Target: density of NbW2Mo3 (Cmm2) equal to 12.348 g/cm³ ± 0.040 g/cm³, varying the biaxial strain in the (010) plane. Method: PBE, run in VASP 6.6.1. Calculations are available only at the following settings: -3, -1.5, 0, +1.5 and +3 %.

At -3 % the calculation yields 13.194 g/cm³. The current result is too high, and stretching a crystal usually lowers its density. The search therefore moves to -1.5 %. Result: 12.967 g/cm³. A straight line through the last two runs reaches the target at about +2.6 %. The nearest available setting is +3 %, which gives 12.340 g/cm³. The tolerance is met, and no further runs are needed. The search took three runs.